Calculations with PET-MAD-S 1.6, run in UPET 0.3.1, are used to find the biaxial strain in the (0001) plane at which CoNi4Cu5 (P-6m2) has a volume per atom of 10.58 Å³ to within 0.02 Å³. Calculations are restricted to -2.25, -1.5, -0.75 and 0 %, with no values in between.

The first run, at -2.25 %, gives 10.46 Å³. The value so far is too low. Since stretching a crystal usually gives it more volume, the next setting is -1.5 %, which gives 10.58 Å³. That meets the target of 10.58 Å³ within the tolerance, and the search stops after two runs.